At which strain along [0001] under uniaxial stress does SiC (wurtzite) have a minimum direct gap of 5.441 eV, to within 0.004 eV? Calculations with GLLB-SC in GPAW are used to answer this. Before these calculations, all structures were relaxed with PBE. At present, the calculations can be carried out at -1, -0.5, 0, +0.5 and +1 % only.

At 0 %, the first result is 5.484 eV. That is too high, and one run does not show which way to go, so a second run follows at −0.5 %. It gives 5.461 eV. Next, −1 % is chosen as the setting nearest to −0.93 %, where a straight line through the last two runs meets the target. It gives 5.439 eV. With this result inside the tolerance, no further runs are needed.